Search for a target lattice parameter a among crystals of space group P-4m2

Using EAM in LAMMPS 22 Jul 2025, the lattice parameter a of 10 crystals of space group P-4m2 is calculated one candidate at a time until one lies within 0.0600 Å of 3.8481 Å. For all candidates, the mean atomic mass is known in advance:

```
candidate	mean atomic mass (u)
FeCo3Ni3Pt	75.48
Co3Pt3Mo2	119.24
Fe2Co3Pt3	109.22
Fe2Co3Pd3	75.97
Cu2Ag3Au3	130.20
TiFeNi3Pt3	108.13
Fe2Co2Ni7Cu	58.66
Ta5Pt2W	184.84
Fe2Co3Ni3	58.07
TaW7	183.48
```

Among crystals of space group P-4m2, a higher mean atomic mass has mostly gone with a larger lattice parameter a in earlier results, and the search uses this as a guide.

For the first candidate, Ta5Pt2W, the lattice parameter a comes out as 5.2012 Å. Above the target, the search moves to a lower mean atomic mass and takes Fe2Co3Pd3 (75.97 u). This gives 3.7152 Å. The value is too low, so we turn to TiFeNi3Pt3, whose mean atomic mass is higher at 108.13 u. Its result is 3.8264 Å. With a result inside the tolerance, this is the crystal sought, found after three runs.